Tuning the density of SrSnO3 (cubic perovskite) by varying the pressure

The question is at which pressure the density of SrSnO3 (cubic perovskite) reaches 6.22 g/cm³, within 0.03 g/cm³. I answered it with PET-OMat-S calculations in UPET. Runs are restricted to the following settings: 0, 4, 8 and 16 GPa.

At 0 GPa, the first calculation gives 6.07 g/cm³.

So far the value is too low. The next setting follows from the fact that pressure raises the density, which points to 4 GPa. Its result is 6.24 g/cm³. That is within the tolerance, so the search stops here.